Finding the strain along [100] under uniaxial stress that gives HfSnCl8 (P2) a chosen band gap

This example asks at which strain along [100] under uniaxial stress the band gap of HfSnCl8 (P2) equals 2.52 eV, to within 0.01 eV. We answer it by calculations in VASP with PBE+D3(BJ). Calculations are available only at the following settings: -4.5, -3, -1.5 and 0 %.

We start at 0 % and obtain 2.43 eV. Since the first run already sat at one end of the range of settings and its value was too low, the remaining candidates all lie on one side of it. Of these, -3 % comes next, and it gives 2.52 eV. The search therefore ends after two runs, since the result is within the tolerance.